A screen of crystals that contain tin by maximum zone-centre phonon frequency without LO shift

Which of 12 crystals that contain tin has a maximum zone-centre phonon frequency without LO shift of 672 cm⁻¹, within 30 cm⁻¹? The maximum zone-centre phonon frequency without LO shift is calculated with PBEsol in the unnamed code, one candidate at a time.

Each candidate's mean atomic mass is known from the start and appears in the following table.

```
candidate           mean atomic mass (u)
LaNbSn2O6 (Fm-3m)                     57
Ag5Sn (R32)                          110
InCu6Sn (P-6m2)                       77
HfSnO4 (P4/mmm)                       60
Sn5PbTe6 (C2/m)                      131
CuAuPd2Sn2 (P-3m1)                   118
Mg2SnTe3 (Immm)                       92
WSnO5 (Pmc2_1)                        55
Si13Sn (R3)                           35
Sn5C3 (P-43m)                         79
SnC7 (Cm)                             25
SiGeSn (C2/m)                         73
```

To choose among the candidates, we use what earlier results for crystals that contain tin show: a higher mean atomic mass mostly comes with a lower maximum zone-centre phonon frequency without LO shift. We begin with CuAuPd2Sn2. Its maximum zone-centre phonon frequency without LO shift comes out as 177 cm⁻¹. Because this is too low, we try Sn5C3, which has a lower mean atomic mass (79 u), and obtain 475 cm⁻¹. Joining the last two results by a straight line, the target falls at a mean atomic mass of roughly 53 u. Among those left, WSnO5 with 55 u is nearest, and its result is 1017 cm⁻¹. A straight line through the last two results puts the target at a mean atomic mass of about 70 u. Of the candidates left, SiGeSn comes nearest (73 u), and it gives 421 cm⁻¹. The last two points, on a straight line, reach the target at a mean atomic mass near 65 u. The nearest candidate still untried is HfSnO4 (60 u), which gives 656 cm⁻¹. This crystal is the one that was looked for, so the search ends here.